This search looks for the biaxial strain in the (001) plane at which Co9S8 (Fm-3m) reaches a strain normal to the plane of 1.62 %, within 0.10 %. I ran the calculations with r2SCAN in VASP. Only the settings -2, -1, +1 and +2 % are open to me for calculations.

Starting point: +2 %, result -1.37 %. The last value was too low. Because a crystal that is stretched in a plane usually gets thinner across it, I chose -1 % for the next run, and it gave 0.77 %. A straight line through the last two runs reaches the target at about -2.2 %. The nearest available setting is -2 %, which gave 1.62 %. The result lies within the tolerance of the target, so no further runs are needed.